### Looking for the biaxial strain in the (001) plane that gives AlInCdO4 (Imma) the wanted density

Goal for AlInCdO4 (Imma): find the biaxial strain in the (001) plane at which its density reaches 5.863 g/cm³, within 0.010 g/cm³. We calculate this with PBE in Quantum ESPRESSO. The available settings are limited to 0, +1.5, +3 and +4.5 %, and the answer must be sought among these.

Starting point 0 %, result 6.038 g/cm³.

+3 % is the next setting to try, since the current value is too high and stretching a crystal usually lowers its density. It comes out at 5.900 g/cm³.

Going by a linear estimate, about +3.8 %. The nearest setting is +4.5 %, giving 5.838 g/cm³.

No setting hits the target. +3 % and +4.5 % are neighbours and their results bracket 5.863 g/cm³, yet both miss the tolerance. Best of the two is +4.5 % with 5.838 g/cm³. Interpolating linearly, the target would be reached at about +3.9 %.